# Films that contain arsenic: identification of a crystal with a specified ionisation energy

One candidate at a time, HSE03 calculations in VASP 6.6.1 are used to find which of 10 films that contain arsenic reaches an ionisation energy of 4.29 eV, to within 0.08 eV. Relaxation of the structures had been done with PBE in advance.

The table below lists the band gap for each candidate, as obtained in earlier calculations.

| candidate | crystal structure | film | band gap (eV) |
|---|---|---|---|
| In2AsP(11-20) | P3m1 | 8.6 Å | 1.694 |
| Al2AsP(11-20) | R3m | 4.0 Å | 2.639 |
| Al5As3P2(11-20) | R3m | 8.0 Å | 1.746 |
| GaIn2SbAs2(010) | Imm2 | 6.5 Å | 0.695 |
| AlAs(10-10) | wurtzite | 14.0 Å | 2.005 |
| In3Sb2As(100) | I-4m2 | 6.9 Å | 0.689 |
| GaInAs2(11-20) | P3m1 | 6.3 Å | 1.316 |
| RbAsF6(11-20) | R-3 | 3.9 Å | 7.451 |
| In3AsP2(100) | I-4m2 | 8.5 Å | 1.528 |
| NaMgAs(001) | P4/nmm | 14.4 Å | 1.477 |

Among films that contain arsenic, earlier results indicate that a larger band gap mostly goes with a higher ionisation energy. The choice of candidates was guided by this.

The search begins with NaMgAs(001), which gives 3.25 eV. The value falls short of the target. A larger band gap is chosen, that of Al2AsP(11-20) (2.639 eV), giving 6.21 eV. A straight line through the last two results puts the target at a band gap of about 1.885 eV. Of those left, AlAs(10-10) comes nearest (2.005 eV) and gives 5.66 eV. The value exceeds the target. A smaller band gap is chosen, that of In3AsP2(100) (1.528 eV), giving 5.38 eV. Result after four runs: the interval from 1.477 eV to 1.528 eV is indicated for the band gap, but no candidate left untried lies inside it. The nearest value was 3.25 eV, found for NaMgAs(001). The search is recorded as ending without a match.